## Matching a required band gap within a set of crystals that contain sulfur

This search targets a band gap of 1.1 eV (within 0.1 eV) among 11 crystals that contain sulfur. I calculate candidates one by one with PBEsol in GPAW. For the crystal structures, I relied on a prior relaxation performed with r2SCAN.

Below, the candidates are listed with their mean atomic mass, which is already known.

```
candidate,structure,mean atomic mass (u)
MgSc2S4,spinel,34.6
Sn2TeS,P4/mmm,99.3
NbCu3S4,I-42m,51.5
CaMg2CdS4,Cm,41.2
Ge2TeS,P4/mmm,76.2
Sn6Te2SeS3,C2/m,95.2
AlTlAg2S4,I-4,71.9
ReSnTe2S2,Imm2,104.0
Cd4TeSeS2,Pm,90.0
Mg3Zn2CdS6,Pm,42.4
MgAg2HgAs2S6,P1,65.2
```

Since earlier results for crystals that contain sulfur mostly pair a higher mean atomic mass with a smaller band gap, I use the mean atomic mass to pick which candidate to try.

For the first candidate, Ge2TeS, the calculation gives 0.0 eV. The value lies below the target, so I select Mg3Zn2CdS6, with a lower mean atomic mass of 42.4 u. I find 2.0 eV. From a linear estimate based on the last two results, I expect the target near a mean atomic mass of 57.6 u. The nearest remaining candidate is NbCu3S4, at 51.5 u, which yields 0.3 eV. I stopped the search once no untried candidate remained with mean atomic mass between 42.4 u and 51.5 u, the range implied by my results and by the search rule. In total I made three runs. The closest I came was NbCu3S4's 0.3 eV.